## Matching a required Fermi velocity within crystals that contain platinum

The search covers 8 crystals that contain platinum, and ends when a candidate with a Fermi velocity of 3.4 ×10⁵ m/s, within 0.2 ×10⁵ m/s, is found. Each rSCAN calculation is done in GPAW 26.7.0. Before these calculations, the structures had been relaxed using r2SCAN. The candidates are listed below with their mean atomic mass, which is already known.

| candidate | structure | mean atomic mass (u) |
|---|---|---|
| ZrTaZnPt | P4mm | 133 |
| Pt3Rh | Cmmm | 172 |
| PdPt3 | Cmmm | 173 |
| NbPt | Pmma | 144 |
| PtGe2 | P6/mmm | 113 |
| PtGe2 | I4/mmm | 113 |
| AlPt | CsCl type | 111 |
| NbPt | CsCl type | 144 |

For crystals that contain platinum, previous results suggest that the Fermi velocity is mostly lower when the mean atomic mass is higher, and the candidates are chosen with this in mind. First, ZrTaZnPt is calculated: 4.1 ×10⁵ m/s. The value is above the target. The next candidate has a higher mean atomic mass: NbPt (Pmma), at 144 u, which gives 4.4 ×10⁵ m/s. Contrary to the rule of thumb, NbPt (Pmma) takes the value further from the target. Evidently the mean atomic mass is not the only factor. As the result is too high, the search moves to a higher mean atomic mass, choosing Pt3Rh (172 u). This gives 3.4 ×10⁵ m/s. This is the crystal that matches 3.4 ×10⁵ m/s, so the search finishes here.